Among 13 crystals that contain indium, one with a maximum zone-centre phonon frequency without LO shift of 517.29 cm⁻¹, within 30.00 cm⁻¹, is sought. Each candidate gets its own CHGNet 0.3.0 calculation in the chgnet package.

From earlier calculations, mean nearest-neighbour distance for each candidate is as follows.

```
candidate   structure  mean nearest-neighbour distance (Å)
Ga2InN3         I-4m2                                2.007
In6MoO12          R-3                                2.051
GaInAs2         P-4m2                                2.552
GaInCdO4          R3m                                2.069
LuIn3      Cu3Au type                                3.259
GaInN2            R3m                                2.015
TaInAg2O5        P4mm                                2.112
MnIn2F4        I4/mmm                                2.209
SrMnInO4         I4mm                                2.045
AlInP2            R3m                                2.426
LaIn3      Cu3Au type                                3.390
In2Se3           Imm2                                2.606
In2PN            P3m1                                2.292
```

Among crystals that contain indium, a larger mean nearest-neighbour distance has mostly gone with a lower maximum zone-centre phonon frequency without LO shift in earlier results, so that guides which candidate to try. The first candidate is In2Se3. Its maximum zone-centre phonon frequency without LO shift comes out as 157.49 cm⁻¹. Since the value is too low, Ga2InN3 is tried next for its smaller mean nearest-neighbour distance of 2.007 Å. It gives 558.41 cm⁻¹. Linear estimate from the last two results: a mean nearest-neighbour distance of about 2.068 Å. Next is GaInCdO4 (2.069 Å), the closest left, with 534.64 cm⁻¹. Close enough to 517.29 cm⁻¹, so this crystal is the one looked for.